### Which pressure brings Cs3LuBr3Cl3 (R3m) to the target volume per atom?

Here we search for the pressure at which the volume per atom of Cs3LuBr3Cl3 (R3m) equals 37.245 Å³ to within 0.200 Å³, using PET-OMAD-S in UPET 0.3.1. The workflow supports runs at 0, 0.5, 1 and 1.5 GPa and at no other settings.

The first run, at 0 GPa, gives 41.739 Å³. The value so far is too high. Since pressure lowers the volume per atom, the next setting to try is 1 GPa, which gave 38.387 Å³.

Following a straight line through the last two runs, the target falls at about 1.34 GPa. So the next run is at 1.5 GPa, the nearest available setting, giving 37.311 Å³. We have our answer: 1.5 GPa, with a result of 37.311 Å³. That took three runs.